Which of 14 crystals that contain gallium has an effective electron mass of 0.413 mₑ, within 0.010 mₑ? To answer this, the effective electron mass is calculated candidate by candidate at the r2SCAN level using the unnamed plane-wave code.

For each candidate, the band gap is already available from earlier calculations and is reported below.

| candidate | band gap (eV) |
|---|---|
| AlGaAg2S4 (I-4) | 2.0 |
| AlGaInP3 (P6_3mc) | 1.4 |
| GaAg2BSeS3 (P1) | 1.9 |
| GaCuSiSe4 (I-4) | 1.9 |
| GaInN2 (P-3m1) | 0.8 |
| GaBP2 (Pmc2_1) | 0.5 |
| AlGaSbP (P3m1) | 0.7 |
| GaAl3N4 (P-43m) | 4.0 |
| Al3Ga3AsP5 (P3m1) | 1.6 |
| Al2Ga2Sb3P (Cmm2) | 0.5 |
| AlGa3SbAsP2 (Pm) | 0.6 |
| LaLuGa2O6 (R32) | 4.5 |
| GaIn2B3P3N3 (P31m) | 0.3 |
| Ba2AlGa3O8 (P3) | 3.9 |

Among crystals that contain gallium, previous calculations show that a larger band gap generally accompanies a larger effective electron mass. The selection is informed by this correlation.

1. For the first candidate, Al2Ga2Sb3P, the calculated effective electron mass is 0.154 mₑ.
2. With the value too low, a larger band gap is sought, and GaAl3N4 (4.0 eV) is selected. It returns 0.455 mₑ.
3. A linear estimate based on the two latest results gives a band gap of about 3.5 eV. The closest remaining crystal, Ba2AlGa3O8 (3.9 eV), yields 0.409 mₑ.

This crystal thus satisfies the target, and the search ends after three runs in total.